For TaMoS4 (P-6m2), the biaxial strain in the (0001) plane that gives a volume per atom of 18.8 Å³ within 0.1 Å³ is determined with PBE+D3(BJ), using VASP 6.6.1. Runs are restricted to 0, +1.2, +2.4 and +3.6 %.

The search is started at 0 %, where 18.0 Å³ is obtained. Because stretching a crystal usually gives it more volume, and the value so far is too low, the search was moved to +1.2 %. A value of 18.4 Å³ was found.

A straight line through the last two runs reaches the target at about +2.4 %. The nearest available setting, +2.4 %, gives 18.8 Å³. This lies within the tolerance of the target, and the search is stopped here.